## Candidates from crystals that contain oxygen with a prescribed shear modulus

We sought, among 17 crystals that contain oxygen, a crystal with a shear modulus of 30.33 GPa, within 2.00 GPa. The shear modulus was calculated for one candidate at a time with SevenNet-0 in SevenNet 0.13.0. For reference, the values of formation energy obtained in earlier calculations are summarised below for all candidates.

```
candidate,structure,formation energy (eV/atom)
Ca2TiNbO6,P4/mmm,-2.8942
Zr2CO,P6_3/mmc,-1.7081
ZnCdSi2O6,C2/c,-2.2027
In2CO,P3m1,-0.1029
Mg4CdO5,Immm,-2.3395
Ba4Zr2SnPbO12,I4/mmm,-2.6276
Lu2YBi3O9,P31m,-2.3662
Zr2NO,R-3m,-1.9772
Sr2HfTaO6,P4/mmm,-3.1292
Zn2Al3GaO8,R-3m,-2.4419
Ce2AsO2,I4/mmm,-2.7160
ZrHf3O8,P2/m,-3.5097
MgPtO2,R-3m,-1.4117
BaSrTiSnO6,Pmmm,-2.6882
NaLaHf2O6,P4/mmm,-3.2905
ScAl2SbO6,R3,-2.6313
MgGe2O5,Cmcm,-1.9261
```

For crystals that contain oxygen, earlier calculations indicate that the shear modulus is mostly lower where the formation energy is higher. This relation informed the order in which candidates were examined. Starting with Ba4Zr2SnPbO12, the calculated shear modulus is 77.30 GPa. As the result exceeds the target, we turned to MgPtO2, whose formation energy is higher (-1.4117 eV/atom). The calculated value is 31.60 GPa. This is the crystal sought, identified after two runs.